At what biaxial strain in the (0001) plane does the mean nearest-neighbour distance of Sb2Te2Se (R-3m) come to 2.994 Å (within 0.001 Å)? To find out, we ran PBE+D3(BJ) calculations in VASP. Only a fixed set of settings is available for runs, namely -0.75, 0, +0.75 and +1.5 %.

The first result, at 0 %, is 2.987 Å. The value so far is too low. Since stretching a crystal usually moves its atoms apart, the next setting to try is +0.75 %, and it gives 2.994 Å. This is close enough to the target of 2.994 Å, which ends the search after two runs.